A crystal with a minimum direct gap of 1.87 eV, to within 0.07 eV, is to be found among 12 crystals that contain zinc. Each candidate is calculated in turn with r2SCAN in GPAW 26.7.0.

The following table lists the candidates together with their mean nearest-neighbour distance, taken from earlier calculations.

| candidate | mean nearest-neighbour distance (Å) |
|---|---|
| SrCa3Zn2N4 (Amm2) | 2.0669 |
| ZnHgS2 (P6_3mc) | 2.3856 |
| MgZn3Se2S2 (Cmm2) | 2.3882 |
| Sr3ZnO4 (Cmmm) | 2.3657 |
| ZnCd5Se5S (Cm) | 2.5470 |
| CaZnF4 (I4_1/a) | 1.9921 |
| Zn4SeS3 (P-43m) | 2.3477 |
| MgZn2O3 (I-4m2) | 1.9685 |
| ZnPbS2 (P-4m2) | 2.4840 |
| HgZnTe2 (P6_3mc) | 2.6927 |
| ZnSe (P3m1) | 2.4464 |
| Zn2Pb2SeS3 (P3m1) | 2.5191 |

The choice was guided by earlier results for crystals that contain zinc, in which the minimum direct gap is mostly smaller where the mean nearest-neighbour distance is larger.

1. First, MgZn3Se2S2 is calculated, giving a minimum direct gap of 2.40 eV.
2. The last value lies above the target. Moving to a larger mean nearest-neighbour distance, ZnPbS2 (2.4840 Å) is calculated, and 1.92 eV is obtained.

The target of 1.87 eV is matched within the tolerance by this crystal, and the search was closed after two runs.